For K2SnO3 (Pnma), we look for the share of Sn replaced by Si that gives a lattice parameter b of 9.53 Å within 0.03 Å. Each run is a calculation with LDA in SIESTA 5.4.2. Calculations can be carried out only at the following settings: 0, 25, 50, 75 and 100 %.

The run at 50 % serves as a starting point and gives 9.79 Å. Too high so far. To find out which way the value moves, we try 75 % and obtain 9.66 Å.

The last step went in the right direction but not far enough, so the next run is made further on, at 100 %. It gives 9.52 Å. This agrees with the target of 9.53 Å within the tolerance, which concludes the search after three runs.